TaNbCo4 (R-3m): finding the strain along [1-100] under uniaxial stress that gives a chosen mean nearest-neighbour distance

For TaNbCo4 (R-3m), the mean nearest-neighbour distance depends on the strain along [1-100] under uniaxial stress. Runs with PBEsol in VASP are used to find where it equals 2.429 Å, within 0.003 Å. Only the settings -3, -2, -1 and 0 % can be computed.

A first calculation at 0 % gives 2.479 Å. The value so far is too high. It is known that stretching a crystal usually moves its atoms apart. The next setting is therefore −1 %, on the side this points to. It gives 2.463 Å. A linear estimate from the last two runs puts the target near −3.1 %. We run at −3 %, the closest available setting, and obtain 2.427 Å. The tolerance is satisfied. The search therefore ends.

The following table gathers the runs just described. Their order is the order of execution.

| strain (%) | mean nearest-neighbour distance (Å) |
|---|---|
| 0 | 2.479 |
| −1 | 2.463 |
| −3 | 2.427 |